**Finding the strain along a shortest lattice vector under uniaxial stress that gives InTeI (single layer) a chosen electron affinity**

Calculations with RPBE in SIESTA locate the strain along a shortest lattice vector under uniaxial stress at which the electron affinity of InTeI (single layer) comes to 4.125 eV, accepting a deviation of 0.008 eV. We compute this quantity only at 0, +0.75, +1.5 and +3 %.

A first calculation at +3 % gives 4.241 eV. Because the first run sits at an extreme setting and its value exceeds the target, every remaining candidate lies on one side. The next run uses +0.75 % and yields 4.126 eV. This run satisfies the tolerance and completes the search.